### Al2GaN3 (P3m1) and biaxial strain in the (0001) plane: a step-by-step search for a wanted band gap

Our question is at what biaxial strain in the (0001) plane the band gap of Al2GaN3 (P3m1) reaches 3.559 eV, allowing a tolerance of 0.004 eV. To answer it, we run calculations with rSCAN in VASP. Only -3, -2, -1 and 0 % are available as settings for the runs, and any answer must be chosen from among them.

The first run is made at -3 % and gives a value of 3.382 eV. Since the first run sat at the edge of the available settings and its value was too low, all remaining candidates lie on one side. Of these, -2 % comes next, and it gives 3.483 eV. Using a straight line through the last two points, we estimate that the target lies at about -1.2 %. The run at -1 %, the nearest available setting, yields 3.561 eV. That result is close enough to the target, 3.559 eV, and the search ends after three runs.